I wanted to find the strain along [010] under uniaxial stress at which Cd2TeSe (Cm) has a uniaxial stress of −1.369 GPa (tolerance 0.100 GPa), so I ran LAMMPS with bond-order at several settings. Of all the settings, only -3, -1.5, +1.5 and +3 % are open to me for runs.

I began with −1.5 %, which gave −0.645 GPa.

The last result was too high, and since more stretching needs more tensile stress, −3 % was the sensible next setting. That run gave −1.357 GPa. Close enough to the target, so I stopped here.